For Si4SnC5 (P3m1), we search for the shear strain between [1-100] and [11-20] that gives a minimum direct gap of 2.587 eV within 0.009 eV. The calculations use GFN1-xTB in tblite. Calculations are possible at 0, +1.12, +2.25 and +3.38 % and at no intermediate or further settings.

A first calculation at 0 % gives 2.641 eV.

A first result above the target at the outermost setting leaves only one direction open. The search therefore turns to +2.25 % and finds 2.526 eV.

A straight line through the last two runs reaches the target at about +1.1 %. The nearest available setting is +1.12 %, and it gives 2.586 eV.

This lies within the tolerance of the target, so the search ends.

All runs discussed above appear below, listed in the order in which they ran.

| strain (%) | minimum direct gap (eV) |
|---|---|
| 0 | 2.641 |
| 2.25 | 2.526 |
| 1.12 | 2.586 |